Task: find the share of Al replaced by Ga at which the electron affinity of AlTe (single layer) reaches 3.46 eV within 0.04 eV, using SCAN calculations in VASP 6.6.1. The geometries come from an earlier relaxation with r2SCAN. Only the settings 0, 25, 50, 75 and 100 % are available for runs.

The run at 100 % comes out at 4.00 eV.

With the extreme setting the value is too high, which leaves settings on one side only. 75 % comes next and gives 3.90 eV.

Right direction, not far enough, so 25 % is next: 3.48 eV.

This lies within the tolerance. Done after three runs.